Finding the pressure that gives BeSe (NiAs type) a wanted minimum direct gap

The question is which pressure gives BeSe (NiAs type) a minimum direct gap of 3.029 eV, to within 0.006 eV, and it is answered by r2SCAN calculations in the unnamed code. Here the available settings are 0, 2, 4, 6 and 8 GPa, and results exist for no others.

A first calculation at 0 GPa yields 3.005 eV.

We started at one end of the available settings, and the value there is too low. Only the settings on the opposite side can help, so the next run uses 2 GPa and yields 3.029 eV. The result agrees with 3.029 eV to within the tolerance, and no further runs are needed.